The question addressed here is the biaxial strain in the (001) plane needed for the mean nearest-neighbour distance of WO3 (Pbcn) to reach 1.8081 Å within 0.0006 Å. It is answered by PBEsol calculations run in the unnamed plane-wave code. Calculations are available only at -3, -2, -1 and 0 %.

The first run, at 0 %, gives 1.7960 Å. A value that is too low at the extreme setting of the range leaves only one direction open. The search continued with -2 % and obtained 1.8033 Å. A linear estimate from the last two runs places the target near -3.3 %. The closest setting that can be used is -3 %, and it yields 1.8080 Å. With this result inside the tolerance, the search is complete.